**Which of the crystals that contain selenium has the wanted effective hole mass**

We search 15 crystals that contain selenium for one with an effective hole mass of 0.39 mₑ, within 0.04 mₑ. Each candidate is calculated separately with r2SCAN+D3(BJ) in VASP 6.6.1. Earlier calculations provide the following values of minimum direct gap for the candidates.

| candidate | structure | minimum direct gap (eV) |
|---|---|---|
| Sb4Se3S3 | Pm | 1.19 |
| Sb6Te7Se2 | C2/m | 0.34 |
| Ga3In3TeSe5 | Cm | 0.98 |
| Al6Te2Se3S | Cm | 1.55 |
| In8TeSe6S | Cm | 0.82 |
| WSeS | C2/m | 1.65 |
| Bi2Te2Se | R-3m | 0.52 |
| SnSe2 | P6_3mc | 1.03 |
| In8TeSe4S3 | P3m1 | 0.58 |
| BiSbTeSe2 | P2/m | 0.74 |
| WMo3Se6S2 | Cm | 1.43 |
| In8Se7S | Pm | 0.88 |
| NbSeSBr2 | C2/m | 1.23 |
| ZrHf2Se4S2 | Cm | 1.08 |
| In8Se5S3 | Cm | 1.03 |

For crystals that contain selenium, those with a larger minimum direct gap mostly have a larger effective hole mass. We use this to choose the next candidate. The first candidate is Ga3In3TeSe5. Its effective hole mass comes out as 0.26 mₑ. The value is below the target. We move to a larger minimum direct gap and try ZrHf2Se4S2 (1.08 eV), which gives 0.31 mₑ. From the last two results, a straight line gives about 1.24 eV for the minimum direct gap. We take NbSeSBr2 (1.23 eV) and get 1.81 mₑ. The value is above the target. We move to a smaller minimum direct gap and try Sb4Se3S3 (1.19 eV), which gives 0.88 mₑ. Summary: no hit. Expected minimum direct gap: between 1.08 eV and 1.19 eV, based on the results and the search rule. Untried candidates in that range: none. Closest result: ZrHf2Se4S2, with 0.31 mₑ.